The task is to find the biaxial strain in the (0001) plane at which the minimum optical phonon frequency of GaAs (wurtzite) reaches 58.37 cm⁻¹, within 0.40 cm⁻¹. This is answered by calculations with MACE-MPA-0 in MACE 0.3.16. Runs are possible at -3, -1.5, 0, +1.5 and +3 %, and at no intermediate or other setting.

Starting at −3 %, the calculation gives 67.06 cm⁻¹. The first run, at the extreme setting, gave a value that was too high, which leaves only one direction open. The run at 0 % comes next and yields 64.31 cm⁻¹. Since the last step went the right way but fell short, the next run is at +1.5 %. It yields 61.00 cm⁻¹. Drawing a straight line through the last two points puts the target near +2.7 %. The next run is therefore made at +3 %, the nearest available setting, and gives 58.63 cm⁻¹. The result agrees with the target of 58.37 cm⁻¹ within the tolerance, so the search is complete after four runs.